For SrMgSO (R3m), we searched for the pressure that brings the lattice parameter c to 17.725 Å, allowing a deviation of 0.040 Å, using PET-MAD-S 1.6 as implemented in UPET. Runs are available at 0, 4, 8, 12 and 16 GPa and at no other settings.

Beginning at 0 GPa, we find 18.055 Å. The value so far is too high. Since pressure usually shortens the lattice parameters, the next run moved to 4 GPa, which gave 17.805 Å. The result moved toward the target without reaching it, so the next run goes further, to 12 GPa. It yields 17.451 Å. The results at 4 GPa and 12 GPa lie on either side of the target, so 8 GPa, which lies between them, is the next setting to try. It gives 17.609 Å. No available setting meets the tolerance. The target of 17.725 Å lies between the results for the neighbouring settings 4 GPa and 8 GPa, but neither is close enough. The nearer of the two is 4 GPa, at 17.805 Å, and a straight line between the two results reaches the target at about 5.6 GPa.